The question is which of 8 point defects in crystals that contain silicon has a maximum gap near the Fermi level of 0.9 eV, within 0.1 eV. The maximum gap near the Fermi level is calculated for one candidate at a time with PBEsol in Quantum ESPRESSO.

From earlier calculations, the distances to the site's neighbours of the candidates are as follows.

| candidate | crystal structure | defect | mean distance to neighbours (Å) |
|---|---|---|---|
| Hf2SiSnO8 | I-4m2 | In-doped, cell of 48 atoms | 1.993 |
| TiSiO4 | F-43m | Ga-doped, cell of 24 atoms | 1.803 |
| Mg2SiSnN4 | I-4 | 25% S | 2.295 |
| Si3Bi2O9 | P6_3/m | Sb-doped, cell of 28 atoms | 2.044 |
| AlAgSiO4 | I-4 | Sn-doped, cell of 35 atoms | 2.049 |
| SiGeO4 | P2_1/c | 25% In | 2.054 |
| La2SiO5 | P2_1/c | Sb-doped, cell of 32 atoms | 1.972 |
| ZnCdSiGeO6 | R3 | Al-doped, cell of 40 atoms | 1.911 |

Earlier results for point defects in crystals that contain silicon show that those with a larger distance to the site's neighbours mostly have a smaller maximum gap near the Fermi level, and this guides the choice.

A first calculation, for SiGeO4 with 25% In, yields a maximum gap near the Fermi level of 2.4 eV.

This is too high, so a crystal with a larger distance to the site's neighbours is next: Mg2SiSnN4 with 25% S, with 2.295 Å. It gives 0.9 eV.

That value lies close enough to 0.9 eV, and this crystal ends the search after two runs.